### Screening crystals of space group I4_1md for a target density of states near the Fermi level

Calculations with PBEsol in VASP were made one candidate at a time to find which of 12 crystals of space group I4_1md had a density of states near the Fermi level of 0.863 states/eV per atom, with a tolerance of 0.030 states/eV per atom.

The mean nearest-neighbour distance of each candidate was known from earlier calculations and is listed in the following table.

```
candidate  mean nearest-neighbour distance (Å)
TiMoN                                    2.042
BaInSb                                   3.155
BaInBi                                   3.222
V2TeO2                                   2.017
Sb2Te3                                   2.909
LaRhAs                                   2.680
TaGe                                     2.599
NbS                                      2.490
LaNiSi                                   2.570
LaAlGe                                   2.725
WAs                                      2.546
CeAlGe                                   2.687
```

The selection was guided by earlier results for crystals of space group I4_1md, in which the density of states near the Fermi level was mostly lower where the mean nearest-neighbour distance was larger. The search began with TiMoN, which gave 0.820 states/eV per atom. This was too low, so a crystal with a smaller mean nearest-neighbour distance was taken next: V2TeO2, whose mean nearest-neighbour distance was 2.017 Å. It gave 0.868 states/eV per atom. After two runs, V2TeO2 was found to meet the target, with 0.868 states/eV per atom.